**Screening crystals of space group I-4m2 by formation energy**

We want to find, among 9 crystals of space group I-4m2, a crystal whose formation energy is -0.409 eV/atom, allowing 0.090 eV/atom. The formation energy is calculated for one candidate after another with PBE in Quantum ESPRESSO.

Earlier calculations give the volume per atom of each candidate, as listed below.

```
candidate	volume per atom (Å³)
Sc2AsPO8	11.454
HfWO4	12.771
GeSb2Se4	26.708
HfSi2GeO8	10.447
ZrHfSiGeO8	11.578
ZrFePdSi2	14.844
YSc2InN4	12.738
CaCoPdSb2	22.176
GePb2	36.751
```

In earlier results for crystals of space group I-4m2, the volume per atom and the formation energy mostly rise together: a larger volume per atom tends to come with a higher formation energy. This informs which candidate we take.

The first candidate is HfWO4, and its formation energy comes out as -2.447 eV/atom. We are below the target, so we move to a larger volume per atom and take GeSb2Se4 (26.708 Å³). The result is -0.155 eV/atom. If we draw a straight line through the last two results, the target falls at a volume per atom of roughly 25.163 Å³. The closest candidate left is CaCoPdSb2, at 22.176 Å³, which yields -0.409 eV/atom. The search is complete after three runs, since this crystal meets the requirement.